The aim is to locate the pressure for which the density of Hf3Ti5Si8 (Pmm2) comes to 6.5 g/cm³ within 0.1 g/cm³, using r2SCAN in VASP. The calculations can only be done at 0, 5, 10 and 20 GPa, not at values in between.

Starting at 10 GPa, the calculation yields 7.2 g/cm³. At this point the result is too high. We know that pressure raises the density, so the search moves to 0 GPa, and that run gives 6.5 g/cm³. That falls within the tolerance, so no further runs are needed.